I now ask what shear strain between [1-100] and [11-20] brings the mean nearest-neighbour distance of GaN (wurtzite) to 1.945 Å, allowing a tolerance of 0.001 Å. To find out, I carried out a series of r2SCAN-L calculations in VASP. Calculations are available only at the following settings: 0, +2.25, +4.5 and +6.75 %.

I started the search at +6.75 %, where the value comes out as 1.942 Å.

I began at one end of the range of settings, and the result there was too low. All remaining candidates lie on the opposite side, so the second run uses +2.25 %. It gives 1.948 Å.

On a linear estimate from the last two runs, the target lies at about +4.5 %. The next run was therefore at +4.5 %, which is as close as the settings allow, and it gives 1.945 Å.

With this result inside the tolerance, no further runs are needed. The search took three runs.

For reference, I collect every run from this section in the following table, in the order in which they were carried out.

\begin{tabular}{lr}
\hline
strain (\%) & mean nearest-neighbour distance (Å) \\
\hline
6.75 & 1.942 \\
2.25 & 1.948 \\
4.5 & 1.945 \\
\hline
\end{tabular}